**Finding the share of In replaced by Ga that gives ScIn3O6 (R3) a chosen band gap**

For ScIn3O6 (R3), the band gap should reach 2.56 eV, give or take 0.06 eV. The setting varied is the share of In replaced by Ga, and each run uses LDA in VASP. Runs are available only at the following settings: 0, 33.3, 66.7 and 100 %.

At 66.7 %, the starting point, the result is 3.00 eV.
Too high so far. To find out which way to move, a second run is done at 0 %, with a result of 2.27 eV.
A linear estimate from the last two runs points to about 26 %. The run is made at 33.3 %, the nearest available setting, and yields 2.57 eV.
That is within the tolerance, so the search ends here.